# A crystal with a given mean nearest-neighbour distance among crystals that contain indium

This section looks for a mean nearest-neighbour distance of 2.671 Å among 13 crystals that contain indium, with a tolerance of 0.030 Å. Calculations use PBE in VASP 6.6.1 and are done one by one.

The table below gives the known mean atomic mass for each candidate.

| candidate | mean atomic mass (u) |
|---|---|
| InCoAu2Bi (P3m1) | 155 |
| InAuTeSe (P3m1) | 130 |
| Ga2In4As4PN (C222) | 79 |
| AlGaIn2Sb3As (Cm) | 96 |
| Li2InFeO4 (I-4m2) | 31 |
| AlIn5As4P2 (Cm) | 80 |
| Y2InTlSe2O2 (Pmm2) | 86 |
| Ga2In2AsP3 (Pm) | 67 |
| YScIn2N4 (Fmmm) | 52 |
| GaIn6As6P (Imm2) | 89 |
| Sc2Ga3InN6 (Amm2) | 41 |
| TiIn (WC type) | 81 |
| Al2InN3 (P-3m1) | 35 |

Among crystals that contain indium, earlier results link a higher mean atomic mass to a larger mean nearest-neighbour distance in most cases. We use this to choose. A first calculation on YScIn2N4 gives 2.321 Å. The result falls short of the target. We move to AlGaIn2Sb3As, with a higher mean atomic mass of 96 u, and get 2.646 Å. This meets the target of 2.671 Å. The search ends here.